Which of the 9 films with (11-20) faces reaches a work function of 4.31 eV, within 0.03 eV? We answer this by calculating candidates one at a time with WC in SIESTA. For each candidate, the mean nearest-neighbour distance is known from previous calculations, as listed below.

```
candidate        crystal structure    film  mean nearest-neighbour distance (Å)
MgZn2N2(11-20)               P-3m1   5.0 Å                                 2.05
MgGeSb2(11-20)                P3m1   6.6 Å                                 2.68
NiAuPdSn(11-20)               P3m1   4.0 Å                                 2.51
MnBi(11-20)              NiAs type   4.2 Å                                 2.76
CuBi(11-20)              NiAs type   6.6 Å                                 2.67
Bi(11-20)                     R-3m  11.5 Å                                 3.00
LuScBiSb(11-20)                R3m   6.4 Å                                 2.91
BaAgAs(11-20)             P6_3/mmc   6.8 Å                                 2.81
NiRu(11-20)                   R-3m   6.6 Å                                 2.46
```

Among films with (11-20) faces, a larger mean nearest-neighbour distance has mostly gone together with a smaller work function in earlier results. That trend helps decide which candidate to try next. The first candidate is Bi(11-20), and its work function comes out as 4.14 eV. Too low. We therefore moved to a smaller mean nearest-neighbour distance and took LuScBiSb(11-20), with 2.91 Å. It yields 3.88 eV. For LuScBiSb(11-20) the value went the wrong way, which shows that the mean nearest-neighbour distance alone does not decide the outcome. Since the value is too low, we picked CuBi(11-20), which has a smaller mean nearest-neighbour distance of 2.67 Å. The result is 4.31 eV. This is within the tolerance, so this crystal is the one sought.